Finding a target density of states near the Fermi level among crystals that contain lanthanum

We search 11 crystals that contain lanthanum for a density of states near the Fermi level of 1.17 states/eV per atom within 0.03 states/eV per atom, running LAK in VASP on one candidate after another. The crystal structures come from an earlier relaxation with PBEsol. The following table gives the mean atomic mass of every candidate.

```
candidate,structure,mean atomic mass (u)
LaMnGa2,P4/mmm,83.3
LaMnCoSi2,I-4m2,61.8
La2Ti2SeO5,P4/mmm,53.3
LaRh5,P6/mmm,108.9
CaLa2CrO6,R-3,46.6
LaMg4Si3,P4/mmm,40.0
LaZn5,P6/mmm,77.6
LaAgO3,cubic perovskite,59.0
LaRu2Si2,I4/mmm,79.4
LaMnO3,cubic perovskite,48.4
La2Hg,I4/mmm,159.5
```

Earlier results for crystals that contain lanthanum show that a higher mean atomic mass mostly goes with a higher density of states near the Fermi level. This guides the choice of the next candidate. We start with CaLa2CrO6, which gives 0.51 states/eV per atom. Below target. Next comes LaRh5, with a higher mean atomic mass (108.9 u), and the result is 1.03 states/eV per atom. The value undershoots, so we select La2Hg, whose mean atomic mass of 159.5 u is higher. This gives 1.19 states/eV per atom. This crystal satisfies the target of 1.17 states/eV per atom within the tolerance, and the search closes after three runs.